For Si (Cmcm), the aim is to find the pressure at which the density comes to 2.222 g/cm³, within 0.010 g/cm³, using PBE calculations in CP2K 2026.2. Within this work, runs are possible at 0, 2, 4, 6 and 8 GPa and at no other settings.

With 0 GPa as the first setting, the result is 2.124 g/cm³. It is known that pressure raises the density. With the present value too low, the next run therefore uses 4 GPa, which yields 2.227 g/cm³. With this value inside the tolerance, the search is complete after two runs. Between the runs, interpolation places exactly 2.222 g/cm³ at about 3.81 GPa.